For HfCdAs2O8 (I-4m2), the volume per atom depends on the biaxial strain in the (001) plane. The aim is to find the setting that gives 12.611 Å³ within a tolerance of 0.020 Å³, and CHGNet 0.3.0 calculations in the chgnet package are used for this. It is assumed that runs are possible at -2.4, -1.6, -0.8 and 0 % and at no other settings.

A starting value of 12.232 Å³ is obtained at -2.4 %. The next setting is fixed by the observation that stretching a crystal usually gives it more volume. As the present value is too low, the run is made at -0.8 %. It gives 12.480 Å³. From a linear estimate based on the last two results, the target should be reached near +0.05 %. The run is therefore made at 0 %, the closest setting available, and 12.602 Å³ is obtained. With 12.602 Å³ at 0 %, the result lies within the tolerance, and the search is ended after three runs.